The formation energy of 10 crystals of space group C2/m that contain silicon is computed candidate by candidate at the PBEsol level in VASP 6.6.1 until a value of −0.472 eV/atom within 0.050 eV/atom is obtained. The table below lists the previously known mean atomic mass of each candidate.

```
candidate	mean atomic mass (u)
Mg6Si2SO	25.0
TaReSi2Pb2	139.6
Sc2Al2SiO8	23.1
SiGe2	57.8
Ti3SiSe8	67.0
SiGe2Sn3N8	45.8
Ca6Si2SO	34.5
CoSi	43.5
Sr6Si2SO	63.0
Cu4SiSnO8	37.8
```

In previous results for crystals of space group C2/m that contain silicon, the mean atomic mass and the formation energy tend to rise together, so a higher mean atomic mass is taken to indicate a higher formation energy when candidates are selected.

The search begins with Cu4SiSnO8, for which a formation energy of −1.219 eV/atom is calculated. As the result is too low, Sr6Si2SO is calculated next, its mean atomic mass of 63.0 u being higher. It yields −1.156 eV/atom. The value falls short of the target, so a candidate with a higher mean atomic mass is chosen. For Ti3SiSe8 (67.0 u), −0.792 eV/atom is obtained. The result lies below the target, and the next candidate is therefore TaReSi2Pb2, whose mean atomic mass is higher at 139.6 u. A value of 0.449 eV/atom is obtained. The search was concluded without a match. Based on the results obtained and the selection rule applied, the sought crystal is expected to have a mean atomic mass between 67.0 u and 139.6 u, but no untried candidate falls within this interval. The closest result, −0.792 eV/atom, was obtained for Ti3SiSe8.